CaMg2Bi2 (P-3m1): finding the right strain along [0001] under uniaxial stress for a target volume per atom

Take CaMg2Bi2 (P-3m1). Which strain along [0001] under uniaxial stress gives it a volume per atom of 28.906 Å³, to within 0.040 Å³? We'll find out by running LDA in SIESTA. We can't pick any setting we like. We can run at -1.5, 0, +1.5 and +3 %, and only there.

At 0 %, the result is 28.628 Å³. That's our starting point. Our value is too low. Because stretching a crystal usually gives it more volume, the next step is +1.5 %. It gives 28.882 Å³. This one is within the tolerance. So we are finished. It took two runs.